The task: find the strain along [001] under uniaxial stress at which the uniaxial stress of Na2MoO4 (spinel) comes to -0.46 GPa, within 0.10 GPa. The runs use r2SCAN in the unnamed plane-wave code. For this search, the available settings are -1, -0.5, +0.5 and +1 %. Values in between cannot be calculated.

We start at +0.5 %. The result is 0.47 GPa. We know that more stretching needs more tensile stress. The current value is too high. This points to -1 % as the next setting. The result is -1.02 GPa. A straight line through the last two runs reaches the target near -0.44 %. The closest available setting is -0.5 %. It gives -0.50 GPa. Close enough. The target of -0.46 GPa is reached, and the search ends after three runs.